Using PET-MAD-S 1.6 in UPET, we look for the share of Ga replaced by Al that brings the lattice parameter c of Ga5InN6 (Pm) to 7.796 Å, within 0.009 Å. Here the calculation accepts only a few settings, namely 0, 40, 60, 80 and 100 %.

We begin at 40 %, which gives 7.861 Å.

The result is above the target. To find the direction, we run at 80 % as well, and obtain 7.799 Å. We are now within the tolerance, so no further run is needed. The search takes two runs in total.